The question for this part of the work was at what strain along [001] under uniaxial stress the mean nearest-neighbour distance of VCoSi (half-Heusler) comes to 2.3539 Å, within 0.0005 Å. We answered it with PBE calculations in GPAW. Our runs are restricted to 0, +1, +2 and +3 %, which means any answer must come from among these points.

The first run, at +3 %, gave 2.3614 Å. The value obtained so far was too high, and since stretching a crystal usually moves its atoms apart, the search moved to +2 %, which gave 2.3576 Å. From a linear estimate based on the last two runs we expected the target at about +1.0 %, so we ran at +1 %, the closest setting available, and obtained 2.3540 Å. This lies within the tolerance, so the search ended here after three runs.